Exercise: search 10 crystals that contain arsenic for a band gap of 5.34 eV. The tolerance is 0.10 eV. We calculate one candidate at a time with PBE0@PBE in GPAW 26.7.0. The crystal structures were relaxed beforehand with PBE.

The table below gives the known mean atomic mass of every candidate.

| candidate | structure | mean atomic mass (u) |
|---|---|---|
| Al8As3P5 | Pm | 37.2 |
| K4ZnAs2 | R-3m | 53.1 |
| Al2Ga2InAs4P | Cm | 63.9 |
| Li2Pd4BiAsO8 | P4mm | 53.2 |
| B3SbAsP | P3m1 | 43.3 |
| Li3AsO4 | Pnma | 20.0 |
| Ga2AsP | R3m | 61.3 |
| Al4Bi3AsO12 | R3m | 50.1 |
| AlGaInAs3 | Cm | 72.7 |
| Li2NbAsO6 | R3 | 27.8 |

Earlier results give us a guide for crystals that contain arsenic. In them, the mean atomic mass and the band gap mostly move in opposite directions. So a higher mean atomic mass points to a smaller band gap. A first calculation for AlGaInAs3 yields a band gap of 1.62 eV. That value is too low. A lower mean atomic mass should help, so we try Al8As3P5 (37.2 u). The result is 3.04 eV. The result falls short of the target. The next candidate should have a lower mean atomic mass. We take Li3AsO4, whose mean atomic mass is 20.0 u, and obtain 6.83 eV. The linear estimate gives a mean atomic mass of 26.8 u. The best match left is Li2NbAsO6, at 27.8 u. The calculation gives 5.36 eV. The tolerance is met. We have found the crystal after four runs.